### The band gap across crystals that contain indium and the search for a target value

Using LDA in ABINIT, we calculate the band gap of 11 crystals that contain indium one by one until one reaches 0.50 eV within 0.10 eV. We take the crystal structures as relaxed with PBEsol and do not relax them again.

The table lists the mean atomic mass of each candidate, which is already known.

| candidate | structure | mean atomic mass (u) |
|---|---|---|
| Al2GaInN4 | P3m1 | 37 |
| AgInTe2 | R-3m | 119 |
| In3AsP2 | P3m1 | 80 |
| In2Si2O7 | C2/m | 36 |
| Ga2InB2P5 | I-4m2 | 43 |
| Ga3InAs4 | Pmm2 | 78 |
| Al7InN8 | Cmmm | 26 |
| InAgO2 | R-3m | 64 |
| LiIn2Rh | Heusler | 85 |
| GaInAs2 | R3m | 84 |
| InAlN2 | Pmn2_1 | 42 |

Earlier results for crystals that contain indium show that those with a higher mean atomic mass mostly have a smaller band gap. This guides the choice of candidates. We begin with InAlN2, which gives 1.13 eV. Too high. The next candidate, InAgO2, has a higher mean atomic mass (64 u) and yields 0.26 eV. The result falls short of the target. We therefore pick Ga2InB2P5, whose mean atomic mass is lower at 43 u, and obtain 0.36 eV. After three runs, the search ends without a match. The results so far and the search rule place the mean atomic mass of the wanted crystal between 42 u and 43 u, yet none of the untried candidates falls in that range. The closest result belongs to Ga2InB2P5, at 0.36 eV.